## Density of Ba2TiSnO6 (P4/mmm) as a function of biaxial strain in the (110) plane

At which biaxial strain in the (110) plane does Ba2TiSnO6 (P4/mmm) attain a density of 6.69 g/cm³, to within 0.01 g/cm³? This was determined from rigid-ion Morse calculations performed with LAMMPS. Calculations are available only at the following settings: -1, -0.5, 0, +0.5 and +1 %.

The first run, at 0 %, gives 6.64 g/cm³.

It is known that stretching a crystal usually lowers its density. As the value so far was too low, the search moved to -1 %, where the result was 6.73 g/cm³.

A straight line through the last two runs reaches the target at about -0.56 %. The nearest available setting, -0.5 %, gives 6.68 g/cm³.

This agrees with the target of 6.69 g/cm³ within the tolerance, and the search ends after three runs.